## Matching a required effective hole mass among crystals that contain antimony

Among 12 crystals that contain antimony, one with an effective hole mass of 0.500 mₑ to within 0.030 mₑ is sought. Each candidate in turn is calculated with r2SCAN+D4 in VASP. Before these calculations, the structures were relaxed with r2SCAN+D3(BJ). Earlier calculations give the band gap of each candidate, as listed below.

```
candidate,structure,band gap (eV)
InSbS,C2/m,1.12
BiSbTeSe2,R3m,0.77
Bi3SbTe4S2,Cm,0.55
Sb2TeSeS,R3m,0.75
Bi5SbTe8S,Cm,0.77
BiSb3Te5Se,Cm,0.32
Sb2O3,Fd-3m,3.40
Bi5SbS9,Cm,0.92
Bi5SbTe2S7,Cm,0.67
BiSbTe3,P2/m,0.47
Bi3SbTe6,Cm,0.58
Bi5SbTe9,Cm,0.66
```

The choice of candidates rests on earlier results for crystals that contain antimony: in these, a larger band gap usually comes with a larger effective hole mass. InSbS is taken first, with a result of 0.593 mₑ. This is too high, so a crystal with a smaller band gap comes next: Bi5SbS9, with a band gap of 0.92 eV. It gives 0.831 mₑ. Against the rule of thumb, Bi5SbS9 moved the value away from the target. The band gap alone does not decide the result, and the search continues. To bring the value down, a crystal with a smaller band gap is needed. Bi3SbTe4S2, with 0.55 eV, gives 0.192 mₑ. A straight line through the last two results puts the target at a band gap of about 0.73 eV. Among the crystals left, Sb2TeSeS comes nearest, with 0.75 eV, and it gives 0.596 mₑ. By a linear estimate, a band gap of about 0.70 eV should meet the target. Among the remaining crystals, Bi5SbTe2S7 lies nearest with 0.67 eV. Its result is 0.486 mₑ. The value matches 0.500 mₑ within the tolerance, so this is the crystal sought.